**Adjustment of pressure to reach the required lattice parameter c of FeCoNi (I4mm)**

For FeCoNi (I4mm), the pressure was sought at which the lattice parameter c equalled 10.9540 Å to within 0.0100 Å. All runs used MEAM in LAMMPS 22 Jul 2025. Runs were possible only at 0, 4, 8, 12 and 16 GPa.

The starting point was 12 GPa. The result was 11.0033 Å. It was known that pressure usually shortens the lattice parameters. As the current value was too high, the search moved to 16 GPa, which gave 10.9486 Å. The result met the target of 10.9540 Å within the tolerance, so no further runs were made.